## Search over strain along [1-100] under uniaxial stress for a specified density of states near the Fermi level of TiS (NiAs type)

The aim is to establish, by r2SCAN calculations in VASP, the strain along [1-100] under uniaxial stress at which the density of states near the Fermi level of TiS (NiAs type) equals 0.613 states/eV per atom to within 0.007 states/eV per atom. The settings that can be calculated are -3.6, -2.4, -1.2 and 0 %. Values in between cannot be run.

The first run, at -3.6 %, gives 0.477 states/eV per atom.

The first result, taken at the end of the range, falls short of the target. That leaves settings on one side only, and -1.2 % is tried next, giving 0.580 states/eV per atom.

Drawing a straight line through the two most recent results puts the target near -0.4 %. At 0 %, the closest available setting, the result is 0.614 states/eV per atom.

That is close enough to the target, and the search stops at this point.